The aim is to find, among 12 films that contain zinc, a crystal whose band gap is 1.98 eV to within 0.09 eV. Candidates were calculated one after another using PBE in Quantum ESPRESSO.

The following table lists the mean nearest-neighbour distance of each candidate, taken from earlier calculations.

| candidate | crystal structure | film | mean nearest-neighbour distance (Å) |
|---|---|---|---|
| Zn2AlNi3(101) | P4/mmm | 10.7 Å | 2.4620 |
| Zn5TeS4(100) | I-4m2 | 6.0 Å | 2.3431 |
| SrZnPF(100) | P4/nmm | 4.0 Å | 2.3790 |
| Zn5Se2S3(11-20) | R3m | 3.9 Å | 2.3053 |
| Li3Zn2Al5(110) | – | 11 Å, Zn at the surface | 2.7247 |
| ZnNi(110) | P4/mmm | 9.6 Å | 2.4894 |
| ZnCd2Hg2Te5(11-20) | R3m | 9.3 Å | 2.7642 |
| MnZnTe2(10-10) | P-3m1 | 10.7 Å | 2.8366 |
| ZnCdBrN(11-20) | R3m | 6.9 Å | 2.1387 |
| Ba3ZnP2S(110) | P4/mmm | 13.2 Å | 2.7247 |
| MgZnO2(110) | P4/mmm | 8.6 Å | 2.1347 |
| Ca2Zn2SeS3(11-20) | P3m1 | 8.3 Å | 2.4598 |

Earlier results for films that contain zinc show that those with a larger mean nearest-neighbour distance mostly have a smaller band gap. This tendency guides the choice of the next candidate.

1. Starting with Li3Zn2Al5(110), the result is 0.00 eV.
2. To raise the result, a candidate with a smaller mean nearest-neighbour distance is needed. Zn5Se2S3(11-20), at 2.3053 Å, gives 2.77 eV.
3. The last two results define a straight line. It reaches the target at a mean nearest-neighbour distance of about 2.4249 Å. Among those left, Ca2Zn2SeS3(11-20) is closest, at 2.4598 Å, and gives 2.37 eV.
4. To lower the result, a candidate with a larger mean nearest-neighbour distance is needed. ZnNi(110), at 2.4894 Å, gives 0.00 eV.
5. The value lies below the target. Zn2AlNi3(101), whose mean nearest-neighbour distance is smaller at 2.4620 Å, is therefore calculated next and gives 0.00 eV.

With five runs completed, the search is closed without a result. The wanted crystal is expected to have a mean nearest-neighbour distance somewhere between 2.4598 Å and 2.4620 Å, according to the results and the rule followed throughout, and no untried candidate meets this condition. The closest value was 2.37 eV, found for Ca2Zn2SeS3(11-20).